Which of the crystals that contain nitrogen has the wanted density

We search 10 crystals that contain nitrogen for one with a density of 3.44 g/cm³. A deviation of up to 0.30 g/cm³ is accepted. Each candidate is calculated in turn with MACE-MPA-0 in MACE. For every candidate, the mean atomic mass is known beforehand. The following table gives it.

```
candidate            mean atomic mass (u)
Sc2In2As3N (I4/mmm)                  69.8
Sc2AlInN4 (P2/m)                     36.0
NiPb2N2 (I4/mmm)                    100.2
ScBN2 (C2/m)                         20.9
Nb8C3N5 (Amm2)                       53.1
Sc2Ga3InN6 (Pm)                      41.5
Zr5TiN6 (C2/m)                       49.0
CsKBrNO8 (I-4m2)                     32.8
HfTa2NbN4 (P-6m2)                    86.2
Zr2Ta3NbN3 (Cm)                      95.6
```

For crystals that contain nitrogen, earlier results link mean atomic mass and density. When the mean atomic mass is higher, the density is mostly higher as well. This guides the search. The first candidate is HfTa2NbN4. Its density comes out at 13.06 g/cm³. Since the result is too high, the next candidate has a lower mean atomic mass. It is ScBN2, whose mean atomic mass is 20.9 u. The calculation gives 3.60 g/cm³. This crystal meets the target within the tolerance. No further candidates are needed.